# Ga5InP6 (P3m1): finding the shear strain between [1-100] and [11-20] that gives a chosen minimum direct gap

Using LDA in GPAW 26.7.0, I searched for the shear strain between [1-100] and [11-20] that brings the minimum direct gap of Ga5InP6 (P3m1) to 0.552 eV, within 0.010 eV. I took the crystal structures as relaxed with r2SCAN and did not relax them again. The settings are limited to 0, +1.8, +3.6 and +5.4 %, so any run has to use one of them.

The search began at +3.6 %, with a result of 0.640 eV. The value is too high, and one run alone does not show the direction. A second run at +1.8 % gave 0.717 eV. Following a straight line through the last two runs leads to about +5.7 %. The nearest available setting, +5.4 %, gave 0.555 eV. Since this lies within the tolerance, no further runs were needed. The search took three runs in total.